The task is to find, among 10 point defects in crystals that contain oxygen, a crystal whose change in volume per atom is 2.5 % to within 0.2 %. The change in volume per atom is computed with PBEsol in the unnamed plane-wave code, one crystal after another.

Before starting, it helps to collect what earlier calculations tell us about the distance to the site's neighbours of each candidate:

\begin{tabular}{lrrr}
\hline
candidate & crystal structure & defect & mean distance to neighbours (Å) \\
\hline
LiNbO3 & R3c & Ga-doped, cell of 40 atoms & 2.0260 \\
Cu2O & P4\_2/nnm & Mg-doped, −1.5\% biaxial strain in the (001) plane, cell of 24 atoms & 1.9151 \\
Al2CuO4 & spinel & Fe-doped, cell of 28 atoms & 1.8997 \\
Zn2BiSbO6 & R-3 & N-doped, cell of 30 atoms & 1.9926 \\
SnSiO4 & Cmmm & Bi-doped, cell of 48 atoms & 2.1566 \\
BaZrO3 & cubic perovskite & H-doped, cell of 40 atoms & 2.1662 \\
GaInO3 & Cm & Si-doped, cell of 30 atoms & 1.8297 \\
Al3GaO6 & R3 & Cd-doped, cell of 40 atoms & 2.1807 \\
MgO & rock salt & Te-doped, cell of 54 atoms & 2.3541 \\
Ba2SnO4 & I4/mmm & Bi-doped, cell of 35 atoms & 2.1941 \\
\hline
\end{tabular}

Previous results for point defects in crystals that contain oxygen indicate that the change in volume per atom is mostly larger when the distance to the site's neighbours is larger. That helps us choose among the candidates.

1. The first candidate is H-doped BaZrO3, and its change in volume per atom comes out as 0.0 %.
2. With the value too low, the next choice is Te-doped MgO, which has a larger distance to the site's neighbours of 2.3541 Å and gives 4.3 %.
3. The value exceeds the target. Next is Bi-doped Ba2SnO4, with a smaller distance to the site's neighbours, namely 2.1941 Å. The calculation gives 2.5 %.

This crystal matches the target of 2.5 %, and the search ends after three runs.